Matching a wanted band gap within a set of crystals that contain silicon

To find a crystal with a band gap of 4.14 eV, within 0.10 eV, among 13 crystals that contain silicon, we calculate the band gap of the candidates one by one, with AM05 in VASP 6.6.1. The geometry of each crystal comes from an earlier relaxation with PBEsol. The table below lists the known mean atomic mass of each candidate.

| candidate | mean atomic mass (u) |
|---|---|
| SiSnC2 (R3m) | 43 |
| ScInSi2O7 (C2/m) | 30 |
| Si5Ge2C3 (C2) | 32 |
| Pd4SiGe (Pmn2_1) | 88 |
| HfSiC2 (Cm) | 58 |
| SiSn3O8 (C2/m) | 43 |
| TaSiC2 (P6_3mc) | 58 |
| ZrFe2Si2 (I4/mmm) | 52 |
| Ni5Pt2IrSi8 (Pm) | 69 |
| ZrHfSiN4 (I2_12_12_1) | 51 |
| ZrTiSi2 (Pmn2_1) | 49 |
| Si5GeN8 (Cc) | 23 |
| ZnSiB2C (Pmn2_1) | 25 |

Among crystals that contain silicon, a higher mean atomic mass has mostly gone with a smaller band gap in earlier results. We use this to decide which candidate to try.

The first candidate is Si5Ge2C3, and its band gap comes out as 0.45 eV. That is too low, so we turn to a crystal with a lower mean atomic mass: Si5GeN8, whose mean atomic mass is 23 u. It gives 4.16 eV. This crystal satisfies the requirement, and we can stop after two runs.